# Using biaxial strain in the (001) plane to adjust the in-plane stress of Co3Ni2Si10 (Immm)

The goal is an in-plane stress of 2.69 GPa for Co3Ni2Si10 (Immm), with a tolerance of 0.60 GPa. We vary the biaxial strain in the (001) plane and calculate each case with SevenNet-l3i5 in SevenNet. Not every setting can be computed. The runs are limited to -3, -1.5, +1.5 and +3 %.

A first calculation at −3 % gives −7.45 GPa.

Here the result is too low. Since more stretching needs more tensile stress, we can tell where to look rather than guess. The next run uses +1.5 %, and it yields 2.73 GPa. That is close enough to 2.69 GPa, and we can stop here.